### Selecting from films that contain chromium by their maximum atomic spin moments

The search concerns 10 films that contain chromium, and the goal is a maximum atomic spin moment of 2.4 μB, within 0.1 μB. With PBEsol in GPAW, the candidates are calculated one at a time.

Earlier calculations give the mean nearest-neighbour distance of each candidate, as listed in the following table.

\begin{tabular}{lrrr}
\hline
candidate & crystal structure & film & mean nearest-neighbour distance (Å) \\
\hline
ZnCrTe2(11-20) & R-3m & 3.9 Å & 2.586 \\
CrCuSe2(11-20) & R3m & 7.4 Å & 2.368 \\
CrMo2Sn6(0001) & – & 7 Å, Mo at the surface & 2.804 \\
CrCo2Si(110) & Heusler & 7.9 Å & 2.334 \\
CrB(001) & Cmcm & 7.2 Å & 1.935 \\
VCr2O6(001) & P4\_2/mnm & 12.8 Å & 1.837 \\
NbCrC2(001) & – & 9 Å, Cr at the surface & 2.043 \\
TiCrSe2(11-20) & P-3m1 & 3.6 Å & 2.484 \\
HfTaCrN3(010) & Imm2 & 6.5 Å & 2.092 \\
Cr5Ni2(001) & – & 10 Å, Ni at the surface & 2.410 \\
\hline
\end{tabular}

Previous results for films that contain chromium indicate that a larger mean nearest-neighbour distance mostly comes with a larger maximum atomic spin moment. Candidates are chosen with this in mind.

1. Calculated first, VCr2O6(001) has a maximum atomic spin moment of 2.2 μB.
2. Since the value falls short of the target, the search moves to CrB(001), whose mean nearest-neighbour distance of 1.935 Å is larger. Its result is 1.3 μB.
3. With CrB(001), the result departs from the target rather than approaching it. This shows that the mean nearest-neighbour distance is not all that matters, and the search continues. With the last value too low, CrCo2Si(110) is taken next, as its mean nearest-neighbour distance (2.334 Å) is larger. The calculation yields 2.4 μB.

The crystal sought is therefore this one, found within the tolerance of the target after three runs.